Goal: find the biaxial strain in the (0001) plane at which the in-plane stress of Ti12Si4BC (P-62m) reaches -2.039 GPa, within 0.400 GPa. Calculated with SevenNet-l3i5 in SevenNet 0.13.0. Settings are limited to -1.6, -0.8, +0.8 and +1.6 %. Other values cannot be run.

At +1.6 % the value is 3.692 GPa. The result is too high. From physics, more stretching needs more tensile stress. So the search goes to +0.8 %. It gives 1.902 GPa. By a straight line through the last two points, the target lies at about -0.96 %. The run at -0.8 %, the closest setting available, gives -2.000 GPa. This meets the target of -2.039 GPa. Done after three runs.

The runs above, listed in order:

```
strain (%)  in-plane stress (GPa)
1.6                         3.692
0.8                         1.902
-0.8                       -2.000
```